**Adjustment of biaxial strain in its plane to a target film height in GaSe (single layer)**

We determine the biaxial strain in its plane for which the film height of GaSe (single layer) comes to 4.750 Å, within 0.007 Å, by a sequence of calculations with PBEsol in Quantum ESPRESSO 7.5. At settings other than -2, -1, 0, +1 and +2 %, no runs could be done.

At 0 %, the first calculation yields 4.785 Å. As the value is too high and its dependence on the setting is not yet known, a second calculation is performed at +1 %. It yields 4.753 Å. The result 4.753 Å at +1 % lies within the tolerance. The search ends after two runs.